# Crystals that contain oxygen with a chosen volume per atom

Using VASP with PBEsol, the volume per atom is calculated for one of 13 crystals that contain oxygen after another, until one comes within 0.3 Å³ of 16.0 Å³. Each candidate's mean atomic mass is already available, as listed here.

```
candidate,mean atomic mass (u)
YTaNbInO8 (P2),50
InAgSO (R3m),68
LaNd3Zr4O14 (R-3m),53
WMo3O8 (Cmmm),50
Sr2ZrTiO6 (P4mm),41
LuScAl2O6 (I-42m),37
TaSeO (Pmn2_1),92
WMoO5 (Amm2),51
Mg2Zn3O5 (Imm2),32
LaO (rock salt),77
MnNiO3 (R3),32
HfRuPb2O6 (P4/mmm),79
InNi2AsO6 (R3),40
```

Earlier results for crystals that contain oxygen show that those with a higher mean atomic mass mostly have a larger volume per atom, which helps guide the choice.

The first crystal calculated is Mg2Zn3O5. Its volume per atom is 11.9 Å³. To bring the value up, a crystal with a higher mean atomic mass is needed. InAgSO, with a mean atomic mass of 68 u, gives 16.0 Å³. So this is the crystal in question, and the search stops after two runs.